The task is to find, among 16 crystals of space group P3m1, a crystal with a band gap of 3.838 eV, within 0.200 eV. The band gap is computed for one candidate after another, using HSEsol in the unnamed plane-wave code. The geometries used here come from an earlier relaxation with PBEsol.

The following table lists the mean atomic mass of each candidate, which is known beforehand.

```
candidate	mean atomic mass (u)
Zn5CdO6	44.61
ScGa2InN4	44.41
TiMo3C2N2	48.47
GaCuSe2	72.80
In3Sb2As	110.48
Cd2TeSe	107.85
Ga2SbN	68.80
NaLiO2	15.48
GaInSbAs	95.31
ScGaN2	35.67
RuWN2	78.23
LaY2GaO6	48.24
Al3AsPN	33.47
LaAlO3	42.78
Cd2TeS	96.12
Ga3AlN4	36.52
```

We can use a trend found in earlier results for crystals of space group P3m1. In these crystals, the band gap is mostly smaller where the mean atomic mass is higher. That guides our choice.

A first calculation for GaInSbAs yields a band gap of 0.364 eV. Too low. Next comes Al3AsPN, with a lower mean atomic mass of 33.47 u. It yields 0.000 eV. The result for Al3AsPN moved away from the target. This goes against the rule of thumb. Clearly the mean atomic mass is not all that counts. We continue the search. We are below the target. We therefore move to a lower mean atomic mass. The candidate NaLiO2 has 15.48 u and gives 3.950 eV. The tolerance is met. We have found the crystal after three runs.